Using GPAW 26.7.0 with HSE06@PBE, several runs were made to find the strain along [110] under uniaxial stress at which SrLi4Se2Br2 (P4/mmm) has a minimum direct gap of 3.738 eV, allowing a difference of 0.004 eV. The crystal structures used here had been relaxed beforehand with a different method, PBE. Calculations can only be carried out at the following settings: -1.5, -0.75, 0, +0.75 and +1.5 %.

Starting at +0.75 %, the calculated value is 3.675 eV. This is lower than the target. To see which direction helps, a second run is made at -0.75 %, with a result of 3.718 eV. A linear estimate from the last two runs gives about -1.45 %. The next run is therefore made at -1.5 %, the nearest available setting, and gives 3.737 eV. This result is close enough to the target of 3.738 eV, and the search stops after three runs.